### Computational screening of crystals of space group Pmm2 by minimum direct gap

One at a time, 11 crystals of space group Pmm2 are calculated with LAK in VASP until one gives a minimum direct gap of 1.726 eV within 0.100 eV. The structures used here come from relaxations with r2SCAN.

For every candidate, mean atomic mass is known in advance:

| candidate | mean atomic mass (u) |
|---|---|
| Ba3HfTi2O9 | 55.35 |
| W3MoO12 | 52.47 |
| BaSrZr2O6 | 50.34 |
| Zn8Te7Se | 93.45 |
| Rb2TaNbO6 | 54.08 |
| Ba2ZrTiO6 | 50.97 |
| Na2TaNbO6 | 41.58 |
| AlIn5Sb2As4 | 95.36 |
| Si3Ge5 | 55.93 |
| ZrTiSn2O6 | 47.25 |
| Cd8Te7Se | 116.97 |

Earlier results for crystals of space group Pmm2 indicate that those with a higher mean atomic mass mostly have a smaller minimum direct gap, which is used to guide the search. The calculation for Ba3HfTi2O9 comes first and returns 3.108 eV. Since the value is too high, Zn8Te7Se is tried next, having a higher mean atomic mass of 93.45 u. It yields 1.787 eV. After two runs, Zn8Te7Se is found to give 1.787 eV, which meets the target.